Calculations with PET-OMat-S in UPET are used to find the strain along [001] under uniaxial stress that brings the transverse strain of YScInN3 (Imm2) to 0.178 %, within 0.030 %. Calculations can be done at -1.5, -0.75, +0.75 and +1.5 % and at no other setting.

The search begins at +0.75 %, with a result of −0.168 %. It is known that a crystal that is stretched in one direction usually shrinks across it. With the current value too low, the search continues at −1.5 %, which yields 0.344 %.

The last two runs, joined by a straight line, point to about −0.77 %. At −0.75 %, the nearest setting available, the result is 0.174 %. With this value the target of 0.178 % is met, and no further run is needed.

The table below lists every run described above, in the order in which it was made.

| strain (%) | transverse strain (%) |
|---|---|
| 0.75 | −0.168 |
| −1.5 | 0.344 |
| −0.75 | 0.174 |